This entry looks for a minimum direct gap of 4.227 eV, to within 0.100 eV, among 10 crystals that contain silicon, calculating one candidate at a time with PBEsol in SIESTA 5.4.2. For the structures, a prior PBE relaxation was used. Known mean atomic mass for all candidates:

| candidate | structure | mean atomic mass (u) |
|---|---|---|
| HfSiO4 | Cmmm | 45.10 |
| HfSiC2 | P6_3mc | 57.65 |
| RuSi | P2_13 | 64.58 |
| Si3N4 | P6_3/m | 20.04 |
| Si2CN4 | Aea2 | 17.74 |
| Si3Ge3N8 | P-6 | 29.59 |
| ScTaSi2O8 | I-4m2 | 34.17 |
| MgSiO3 | R3c | 20.08 |
| Si13Ge | R3m | 31.27 |
| VCoSi | half-Heusler | 45.99 |

For crystals that contain silicon, past results show a higher mean atomic mass usually together with a smaller minimum direct gap. Candidates are picked accordingly.

For RuSi, the first candidate, the calculated minimum direct gap is 0.312 eV. With the value too low, Si13Ge comes next for its lower mean atomic mass of 31.27 u, and it gives 1.273 eV. Below target, so the next pick is Si3N4, whose mean atomic mass, 20.04 u, is lower. Result: 4.205 eV. This is the crystal we were looking for, so the search stops here.